## Maximum zone-centre phonon frequency without LO shift of ScInTe2S (single layer) as a function of biaxial strain in its plane

This memo describes a search for the biaxial strain in its plane at which ScInTe2S (single layer) has a maximum zone-centre phonon frequency without LO shift of 301.70 cm⁻¹, with a tolerance of 2.00 cm⁻¹. The calculations use LDA in CP2K. Calculations are available only at the following settings: -2, -1, 0, +1 and +2 %.

A first calculation at 0 % yields 282.89 cm⁻¹. Since the result falls short of the target and the direction is not yet known, a further run is made at +2 %, giving 266.76 cm⁻¹. From a straight line through the previous two points, the target should be reached at roughly -2.3 %. The next run, at -2 %, gives 300.36 cm⁻¹. This satisfies the tolerance, and the search is concluded.